**Search over biaxial strain in the (110) plane for a given Fermi velocity in AlNi (CsCl type)**

At which biaxial strain in the (110) plane does the Fermi velocity of AlNi (CsCl type) reach 6.94 ×10⁵ m/s, within 0.01 ×10⁵ m/s? This is answered with PBE calculations in Quantum ESPRESSO 7.5. Calculations can be carried out only at the following settings: -3, -2, -1 and 0 %.

At 0 %, the first run gives 6.89 ×10⁵ m/s. Because the opening run used the extreme setting and fell short of the target, the remaining options all lie on one side of it. Next in line is −2 %, with a result of 7.00 ×10⁵ m/s. Next, a linear estimate through the last two runs gives about −0.9 %, so the run is made at −1 %, the nearest available. It gives 6.94 ×10⁵ m/s. This is within the tolerance of the target, and the search ends.